Screening crystals of space group Cm that contain nitrogen for a specified estimated Vickers hardness

We look among 15 crystals of space group Cm that contain nitrogen for one whose estimated Vickers hardness equals 10.67 GPa to within 0.40 GPa. Each candidate in turn receives a PET-MAD-S 1.6 calculation in UPET.

Previous calculations provide the bulk modulus of all candidates, and the following table summarizes them.

```
candidate	bulk modulus (GPa)
Al2GaIn3As3N3	91
Ga2B3N5	289
Al2GaIn2N5	176
AlGa4P4N	91
Al3GaIn2N6	180
In3SbAsN	62
AlIn2AsN2	110
In6Sb2As2PN	57
AlGa2P2N	101
Al3Ga2InP5N	86
Ga5AsP2N2	103
Al3GaPN3	159
Al3Ga2InP2N4	133
AlGa2In3N6	165
Ga6As3P2N	79
```

Earlier results for crystals of space group Cm that contain nitrogen show that those with a higher bulk modulus mostly have a higher estimated Vickers hardness. This guides the choice of candidates. We take Al3Ga2InP5N first and obtain an estimated Vickers hardness of 7.30 GPa. This result is too low, so we turn to a crystal with a higher bulk modulus: AlIn2AsN2, whose bulk modulus is 110 GPa. It gives 6.82 GPa. The result for AlIn2AsN2 moves away from the target, against the rule of thumb, so the bulk modulus is not all that counts. We continue the search. We are below the target and move to Al3GaPN3, whose bulk modulus of 159 GPa is higher. This gives 13.40 GPa. Drawing a straight line through the two latest results, we expect the target at a bulk modulus of roughly 139 GPa. Al3Ga2InP2N4, with 133 GPa, lies nearest among the rest. It yields 10.71 GPa. This is the crystal the search looks for, and the search ends after four runs.